This brief seeks the share of Nb replaced by Ta that brings the lattice parameter c of Nb4CN (P2_1/m) to 10.8327 Å within 0.0040 Å, using r2SCAN in the unnamed code. Calculations are restricted to 0, 12.5, 62.5, 87.5 and 100 %, with no values in between.

The search starts at 87.5 %, which gives 10.7611 Å.

As the value is too low and the direction is not yet known, the next run is at 12.5 %. It yields 10.8328 Å. This is within the tolerance, so the search ends.